The goal is an electron affinity of 3.2 eV, within 0.1 eV, among 15 films that contain tin. The candidates are calculated one by one with r2SCAN in the unnamed code. Before these calculations, all structures were relaxed with PBEsol. From previous calculations we already know the band gap of each candidate. These values are listed here.

```
candidate          crystal structure                     film  band gap (eV)
Ge4Sn2Te3Se3(010)                 Cm                   18.8 Å           0.44
Mg9Zn4Sn2O15(100)                  –  13 Å, Sn at the surface           0.94
Si3GeSn2C4(11-20)                R3m                    3.4 Å           0.95
Sn3Te2S(10-10)                 P-3m1                    7.5 Å           0.67
SiGeSn(11-20)                   P3m1          6.2 Å, H-capped           1.60
ZnSnO3(001)                        –   12 Å, O at the surface           2.19
CdSnSb2(11-20)                   R3m                    9.3 Å           0.20
SiGe2Sn(11-20)                  P3m1          8.2 Å, H-capped           1.48
GeSn(11-20)                     P3m1          6.5 Å, H-capped           1.11
Si3GeSnC3(11-20)                 R3m                    6.7 Å           0.40
Sn2Pb3Te4Se(100)                I4mm                    4.5 Å           1.17
Ge2Sn(11-20)                    P3m1          8.5 Å, H-capped           1.00
GeSn4Te2S3(010)                  R3m                    8.3 Å           0.98
MgSnAs2(11-20)                   R3m                    6.4 Å           0.16
SiGeSn2(11-20)                   R3m          4.2 Å, H-capped           1.95
```

Among films that contain tin, a larger band gap has mostly gone together with a smaller electron affinity in earlier results. We use this to choose the next candidate.

Starting with Sn2Pb3Te4Se(100), the electron affinity is 3.6 eV.

The target lies below this value. The next crystal should have a larger band gap, and SiGe2Sn(11-20), at 1.48 eV, is chosen. Its result is 3.4 eV.

A straight line through the last two results puts the target at a band gap of about 1.79 eV. Of the remaining candidates, SiGeSn2(11-20) comes nearest with 1.95 eV, and it gives 3.2 eV.

This crystal meets the tolerance, and the search closes after three runs.